Which of 11 crystals of two elements has a density of 4.190 g/cm³ (tolerance 0.100 g/cm³)? Candidates are evaluated sequentially with rev-vdW-DF2 in CP2K 2026.2.

Prior values of mean atomic mass for every candidate are given in the table below.

| candidate | structure | mean atomic mass (u) |
|---|---|---|
| In2O3 | R-3c | 56 |
| NbAg | Pmma | 100 |
| Hf2Si | R-3m | 128 |
| W3N8 | Cmmm | 60 |
| NbS | WC type | 62 |
| NiGe | Pnma | 66 |
| Bi8S9 | R-3m | 115 |
| PdTe2 | CdI2 type | 121 |
| BiTe | P-3m1 | 168 |
| Pt2W | I4/mmm | 191 |
| SrN2 | I4/mmm | 39 |

Previous results for crystals of two elements establish a tendency for the density to be higher where the mean atomic mass is higher. The search makes use of this.

The search starts with W3N8: 8.305 g/cm³.

Since the result is too high, the next candidate has a lower mean atomic mass. SrN2, with 39 u, gives 4.183 g/cm³.

With this result, the crystal matching the target of 4.190 g/cm³ is found.